Selecting, from crystals of space group P4/mmm, a crystal of given net spin moment per atom

Among 14 crystals of space group P4/mmm, one with a net spin moment per atom of 1.3 μB within 0.1 μB is sought. Candidates are calculated one after the other with r2SCAN+SOC using VASP 6.6.1. Structural relaxation had been carried out beforehand with r2SCAN, and the resulting structures were used without further change. Earlier calculations provide the density of states near the Fermi level for every candidate. These values are collected below.

```
candidate   DOS within 0.2 eV of the Fermi level (states/eV per atom)
CaNiO2                                                           0.48
MnGa2                                                            0.40
MnIn2                                                            0.51
CdCoO2                                                           0.22
FeNi                                                             0.64
LaTiAl2O6                                                        0.13
TaFePb2O6                                                        0.11
SrCaRu2O6                                                        0.23
TaRuPb2O6                                                        0.21
Al4CoNi3                                                         0.36
Mn2AlCo4Ge                                                       0.44
NiPt                                                             1.03
MgTiPt2                                                          0.39
FeNiPt2                                                          0.61
```

In selecting candidates, use is made of the observation, based on earlier results for crystals of space group P4/mmm, that a higher density of states near the Fermi level is mostly associated with a larger net spin moment per atom. The search begins with LaTiAl2O6, for which the calculation gives 0.1 μB. The result is below the target, which points to a crystal with a higher density of states near the Fermi level. For FeNi, with a density of states near the Fermi level of 0.64 states/eV per atom, the value obtained is 1.8 μB. Drawing a straight line through the two most recent results, the target corresponds to a density of states near the Fermi level of roughly 0.49 states/eV per atom. Among the candidates left, CaNiO2, with 0.48 states/eV per atom, lies closest, and its calculation gives 0.1 μB. Linear estimation from the two latest results indicates a density of states near the Fermi level of about 0.59 states/eV per atom. Of those remaining, FeNiPt2 (0.61 states/eV per atom) is the nearest, and it gives 1.3 μB. As this value is within the tolerance of the target, the search is concluded, and this crystal is the one sought.